In this exercise I search 10 crystals that contain oxygen for a minimum direct gap of 4.2 eV, within 0.1 eV, calculating one candidate at a time with r2SCAN in VASP.

Before starting, I list the formation energy of the candidates, which earlier calculations have already provided.

```
candidate,formation energy (eV/atom)
SrAgCO3F (P-6m2),-2.0180
Sc2AlInO6 (P-6m2),-3.1282
LuYTa2O8 (P2),-3.5780
Zr2HfSiO8 (C2/m),-3.4547
Ga2CdO4 (spinel),-1.8833
MgScNO (P4/mmm),-2.5445
TiWO5 (I4mm),-2.5725
NaLaZr2O6 (Pmma),-3.5244
Hg2SiH2O5 (Imm2),-1.2789
ZnGaIn3CdO8 (R3m),-1.7724
```

In earlier results for crystals that contain oxygen, the formation energy and the minimum direct gap mostly move in opposite directions: a higher formation energy usually means a smaller minimum direct gap. I let this guide the search.

Starting with MgScNO, I find 1.3 eV. This is too low, so I take a crystal with a lower formation energy next: LuYTa2O8, whose formation energy is −3.5780 eV/atom. It gives 4.9 eV. By a straight line through the two latest results, the target should lie at a formation energy near −3.3770 eV/atom. The remaining crystal closest to this is Zr2HfSiO8 (−3.4547 eV/atom). Its result is 3.1 eV. I need a higher value, so I go to a crystal with a lower formation energy. For NaLaZr2O6, with −3.5244 eV/atom, I get 4.2 eV. That fits 4.2 eV within the tolerance, and the search ends after four runs.